Among 13 crystals of space group Imm2 that contain arsenic, one is wanted with a minimum direct gap of 0.827 eV, give or take 0.040 eV. The minimum direct gap comes from PBE calculations in VASP, run for one candidate at a time.

The mean atomic mass of each candidate is already known and listed below.

```
candidate     mean atomic mass (u)
Al4GaAs2P3                   42.04
Al6GaAs6N                    49.65
Al2Ga2InAs5                  68.28
Al6InAs6P                    54.09
Al5Sb2As3                    60.32
InAsTeS2                     76.29
Al7As6P                      47.81
Al2Ga3Sb2As3                 73.14
Al4GaAs5                     55.23
Ga3In2AsP4                   63.76
GaB2As3                      52.68
Al3SbAs2                     58.76
Al5AsP4                      33.37
```

Among crystals of space group Imm2 that contain arsenic, a higher mean atomic mass has mostly gone with a smaller minimum direct gap in earlier results. That is a useful guide for picking the next candidate.

A first calculation for Al3SbAs2 yields a minimum direct gap of 1.146 eV.

Too high. Moving to a higher mean atomic mass, the next choice is Al2Ga2InAs5 (68.28 u), which yields 0.437 eV.

From a straight line through the last two points, the target corresponds to a mean atomic mass of roughly 63.04 u. Among the remaining crystals, Ga3In2AsP4 with 63.76 u comes closest. It gives 0.642 eV.

A straight line through the last two results puts the target at a mean atomic mass of about 59.68 u. Of the candidates left, Al5Sb2As3 comes nearest, at 60.32 u, and gives 0.836 eV.

That matches 0.827 eV within the tolerance, so this crystal is the one sought, found after four runs.